The share of Sc replaced by Al that gives ScN (rock salt) a chosen lattice parameter a

This entry records a search for the share of Sc replaced by Al at which ScN (rock salt) attains a lattice parameter a of 4.21 Å to within 0.02 Å, using PBE in Quantum ESPRESSO 7.5. Calculations for this entry are available only at 0, 25, 50, 75 and 100 %.

The search begins at 50 %, where the result is 4.33 Å. The value lies above the target. With only one point it is unclear in which direction to move, so the next run is at 75 %. It gives 4.22 Å. The result lies within the allowed deviation from the target, so the search ends after two runs.